Here we search for the shear strain between [1-100] and [11-20] that gives Ga5InP6 (P3m1) a mean nearest-neighbour distance of 2.3610 Å, within 0.0005 Å, using PBEsol in VASP. Keep in mind that runs can be done at 0, +1.8, +3.6 and +5.4 % and nowhere in between.

We start at +1.8 % and get 2.3694 Å. We are too high, and a single run says nothing about the direction. So we also run at 0 %, which gives 2.3702 Å. That step went the wrong way, so we try +5.4 %, on the other side. It gives 2.3609 Å. This is within the tolerance, so the search stops here. For exactly 2.3610 Å, interpolation between the runs gives about +5.36 %.